I searched 14 crystals that contain selenium for a band gap of 1.41 eV, with a tolerance of 0.10 eV, calculating one candidate at a time with HSE06 in the unnamed code. From earlier calculations I already had the mean nearest-neighbour distance of each candidate:

| candidate | structure | mean nearest-neighbour distance (Å) |
|---|---|---|
| ZnCd4Te4Se | I-4m2 | 2.74 |
| HgPb2SeS2 | P-3m1 | 2.90 |
| CuBSe2 | I-42d | 2.16 |
| HfZnCu2Se4 | I-4 | 2.47 |
| Li2In4Bi2Se3S | C2 | 2.60 |
| GaSe | rock salt | 2.74 |
| La2SeNF | C2/m | 2.53 |
| ZnSe | rock salt | 2.67 |
| Ag2SiSe3 | Cmc2_1 | 2.38 |
| Mg6Te5Se | C2/m | 2.86 |
| Li2HgSiSe4 | Aem2 | 2.38 |
| CdSnSe2 | P4/mmm | 2.92 |
| ZnCu2GeTe3Se | P1 | 2.50 |
| InCu2BSe4 | I-4 | 2.24 |

I chose the next candidate using a trend from earlier results: for crystals that contain selenium, a larger mean nearest-neighbour distance mostly means a smaller band gap. I began with CdSnSe2. Its band gap comes out at 0.00 eV. That is too low. The next candidate has a smaller mean nearest-neighbour distance. It is La2SeNF, at 2.53 Å, and it gives 3.02 eV. With the value too high, the next candidate is HgPb2SeS2, with a larger mean nearest-neighbour distance (2.90 Å). It yields 0.75 eV. The value is too low, so ZnCd4Te4Se is tried next for its smaller mean nearest-neighbour distance of 2.74 Å. It gives 1.47 eV. This crystal is the one I was searching for.